Picking one crystal from crystals that contain tellurium by its density of states near the Fermi level

Target: a density of states near the Fermi level of 0.279 states/eV per atom, within 0.020 states/eV per atom, among 11 crystals that contain tellurium. Calculations run one candidate at a time, with PBE+D3(BJ) in VASP.

Known volume per atom of the candidates, taken from earlier calculations:

| candidate | structure | volume per atom (Å³) |
|---|---|---|
| GaTlTeSe | P-3m1 | 29.784 |
| LiMo3Te6 | P-3m1 | 22.771 |
| BPTe4 | I222 | 27.881 |
| TiVTe2S2 | P3m1 | 20.975 |
| GaCuTeS | Pm | 23.668 |
| Sc2Te2Se | R-3m | 25.902 |
| VTeSe | P-6m2 | 21.307 |
| ZrTaTe4 | P2/m | 26.673 |
| VTeSe | R3m | 21.499 |
| VTe2 | CdI2 type | 23.424 |
| VTeSe | P3m1 | 21.439 |

For crystals that contain tellurium, earlier calculations found a lower density of states near the Fermi level mostly where the volume per atom is larger. The next candidate is picked on that basis.

The search begins with GaTlTeSe, whose density of states near the Fermi level is 0.138 states/eV per atom. Since the value is too low, BPTe4 is tried next for its smaller volume per atom of 27.881 Å³. It gives 0.290 states/eV per atom. That matches the target of 0.279 states/eV per atom within the tolerance. Search done after two runs.